We sought the share of Cl replaced by I at which the lattice parameter b of CoCl2 (single layer) reaches 6.360 Å, within 0.020 Å, using PET-OMat-S calculations in UPET. Runs can be carried out only at 0, 25, 50, 75 and 100 %, with no intermediate settings.

A first calculation at 100 % gives a value of 6.957 Å. With the first run placed at one end of the range of settings and its result too high, all remaining candidates lie on a single side. Among them, 75 % comes next, and it gives 6.738 Å. According to a linear estimate from the last two runs, the target is reached at about 32 %. At 25 %, the closest available setting, we find 6.319 Å. Since the target falls between the values at 25 % and 75 %, we chose 50 %, which lies in between, and obtained 6.410 Å. The target of 6.360 Å lies between the results for the neighbouring settings 25 % and 50 %, but neither result is within the tolerance. The closer of the two is 25 %, with 6.319 Å, and a straight line between the two results reaches the target at about 36 %.